### Matching a required lattice parameter a within a set of crystals of space group Fm-3m that contain sulfur

From 12 crystals of space group Fm-3m that contain sulfur, a crystal is to be identified whose lattice parameter a is 9.17 Å, within 0.04 Å. The lattice parameter a is obtained one candidate at a time from r2SCAN calculations in VASP 6.6.1. The table below lists the mean atomic mass of each candidate, which is already known.

```
candidate  mean atomic mass (u)
Ba2MgWS6                  67.52
Ca6Ge2SO                  43.38
SrLaNi2S6                 53.63
Ba3WS6                    78.82
Mg3WS6                    44.91
Ba2ScNbS6                 60.49
CaLaNi2S6                 48.87
Ba2ZrTiS6                 60.61
WPb3S6                    99.78
BaLaNi2S6                 58.60
LaMgNi2S6                 47.30
Ba2AlOsS6                 68.42
```

Among crystals of space group Fm-3m that contain sulfur, a higher mean atomic mass has in earlier results mostly gone with a larger lattice parameter a, and the search is guided accordingly.

The search begins with SrLaNi2S6. Its lattice parameter a is calculated to be 9.12 Å.

The value is too low. Taking BaLaNi2S6 next, whose mean atomic mass is 58.60 u and thus higher, gives 9.19 Å.

The search is thus complete: this crystal meets the requirement within the tolerance.